**Tuning the mean nearest-neighbour distance of Ba2ZrTiO6 (Pmm2) through the pressure**

This search looks for the pressure that gives Ba2ZrTiO6 (Pmm2) a mean nearest-neighbour distance of 2.1374 Å, within 0.0020 Å. Each run is a calculation with MACE-MPA-0 in MACE. The calculations could be run only at 0, 3, 6, 9 and 12 GPa.

A first run at 0 GPa returns 2.1597 Å. The value stands too high at this point. Because pressure usually brings the atoms closer together, the right move is clear. The search goes to 6 GPa. There it finds 2.1433 Å. A straight line through the last two runs reaches the target at about 8.2 GPa. The nearest available setting is 9 GPa, which gives 2.1361 Å. This meets the target closely enough, and the search ends.